Using VASP 6.6.1 at the PBE level, we calculate the electronic permittivity of 9 crystals of space group P6_3mc one at a time until a value of 3.1, within 0.1, is found. The band gap of each candidate, known from earlier calculations, is listed below.

```
candidate  band gap (eV)
ZnS                  2.0
MgZnSe2              1.5
CaHClO               5.3
MgBeSe2              2.6
Si2GeC3              1.9
MgO                  3.5
CdHBrO               1.6
Mg3Te2Se             1.9
CdHClO               2.5
```

In the case of crystals of space group P6_3mc, earlier work shows that a larger band gap is largely associated with a lower electronic permittivity, and the search is steered accordingly.

1. The first candidate, CdHClO, gives an electronic permittivity of 3.5.
2. As this exceeds the target, a crystal with a larger band gap is chosen next: MgBeSe2, with 2.6 eV, which gives 5.4.
3. Contrary to expectation, MgBeSe2 takes the result further from the target. The band gap is thus not all that matters, and the search proceeds. With the value too high, a larger band gap is sought, and CaHClO (5.3 eV) is selected. It returns 2.9.
4. Since the result lies below the target, the next candidate should have a smaller band gap. The choice is MgO (3.5 eV), giving 3.0.

The result agrees with 3.1 within the tolerance, so this crystal is the one sought.